### A search for a target lattice parameter a of GaN (wurtzite) by adjusting the share of Ga replaced by Al

At which share of Ga replaced by Al does the lattice parameter a of GaN (wurtzite) come to 3.11 Å, within 0.01 Å? This is answered with calculations using r2SCAN in GPAW. The choice is limited to 0, 16.7, 50, 83.3 and 100 %, because runs were possible only at these settings.

Starting at 50 % gives a value of 3.16 Å.

This is too high, and one run does not show which way to go, so a second run is made at 0 %. It gives 3.21 Å.

This moved away from the target, so we go to the other side, to 83.3 %, which gives 3.13 Å.

The last step was in the right direction but too short. Continuing to 100 % gives 3.11 Å.

The result lies close enough to 3.11 Å to count as a match, and the search stopped here.